# Searching among crystals of three elements for a target maximum zone-centre phonon frequency without LO shift

Among 11 crystals of three elements, we look for one with a maximum zone-centre phonon frequency without LO shift of 372.8 cm⁻¹, within 20.0 cm⁻¹. Each candidate is calculated in turn, using PBE+D3(BJ) in Quantum ESPRESSO.

Earlier calculations give the following values of bulk modulus for the candidates.

| candidate | bulk modulus (GPa) |
|---|---|
| Mg2IBr3 (P3m1) | 19 |
| Li2MgO2 (P-3m1) | 118 |
| Na2MgF4 (I4/mmm) | 58 |
| Zn2BrCl3 (P3m1) | 25 |
| TlSbO2 (P4mm) | 41 |
| Cs2HgSe (Heusler) | 15 |
| In4SeS3 (P3m1) | 29 |
| RbCdBr3 (cubic perovskite) | 28 |
| SnSeS (P3m1) | 36 |
| Cd2I3Cl (R-3m) | 17 |
| AlIO (Pmmn) | 47 |

The choice is guided by what earlier results show for crystals of three elements, namely that a higher bulk modulus mostly comes with a higher maximum zone-centre phonon frequency without LO shift.

We start with Cs2HgSe, whose maximum zone-centre phonon frequency without LO shift comes out as 77.7 cm⁻¹.

Too low. The next candidate, Na2MgF4, has a higher bulk modulus (58 GPa) and gives 580.1 cm⁻¹.

The linear estimate from the last two results places the target near a bulk modulus of 40 GPa. The closest remaining candidate is TlSbO2, at 41 GPa, which yields 439.8 cm⁻¹.

A straight line through the last two results puts the target at a bulk modulus of about 33 GPa. Of the candidates left, SnSeS comes nearest (36 GPa), and it gives 304.1 cm⁻¹.

There is no match, then. According to both the search rule and the results in hand, the crystal we want ought to have a bulk modulus somewhere between 36 GPa and 41 GPa. None of the untried candidates lies between those values. Of everything computed, TlSbO2 came closest, at 439.8 cm⁻¹.